For MoSe2 (single layer), the share of Mo replaced by W is varied until the electron affinity reaches 3.690 eV, within 0.020 eV. Each value comes from LDA in GPAW. Structures come from an earlier relaxation with PBEsol. Only the settings 0, 25, 50, 75 and 100 % are available for runs.

The search begins at 25 %, with a result of 3.991 eV.

That is too high, and one run does not show which way to go, so a second run is made at 0 %. It gives 3.997 eV.

This step increased the distance to the target, so we try 50 % instead and get 3.925 eV.

The direction was right, the step too short. At 100 %, further on, the result is 3.693 eV.

This meets the target of 3.690 eV within tolerance, and the search ends after four runs in total.